This entry looks for the strain along [100] under uniaxial stress at which MgZnO2 (Cm) has a uniaxial stress of -0.804 GPa, within 0.200 GPa. The runs use rigid-ion Morse in LAMMPS 22 Jul 2025. Calculations can be run at -2, -1, +1 and +2 % and at no other settings.

At +2 %, the first result is 1.814 GPa. The last result was too high. The choice of the next setting follows from the fact that more stretching needs more tensile stress. That setting is -1 %. It yields -0.799 GPa. This lies close enough to the target of -0.804 GPa. The search stops after two runs.